At which biaxial strain in the (001) plane does Mg3ZnO4 (Pm-3m) reach a density of 4.56 g/cm³, within 0.01 g/cm³? We answer this with PBEsol calculations in VASP 6.6.1. We can run at -3, -2, -1 and 0 % only.

Starting at 0 %, the calculation yields 4.44 g/cm³. Next comes −1 %, chosen because stretching a crystal usually lowers its density and the value so far is too low. This run gives 4.50 g/cm³.

The linear estimate from the last two runs is about −2.0 %. At −2 %, the nearest setting available, the result is 4.56 g/cm³. This lies within the tolerance of the target, so the search ends after three runs.